This study seeks the share of Si replaced by Sn that brings the mean nearest-neighbour distance of SiSeS (single layer) to 2.491 Å, within 0.010 Å, by means of PET-MAD-S 1.6+D3(BJ) calculations with UPET 0.3.1. Runs could be performed exclusively at 0, 25, 50, 75 and 100 %, and no intermediate settings were considered.

A first calculation is made at 25 %, giving 2.412 Å.
The result falls short of the target. As the direction of the dependence is not yet known, a further run at 0 % is performed, yielding 2.370 Å.
From a linear estimate through the last two points, the target is expected near 72 %. We therefore run at 75 %, the closest available setting, and obtain 2.498 Å.
This value lies within the tolerance, and the search therefore ends after three runs.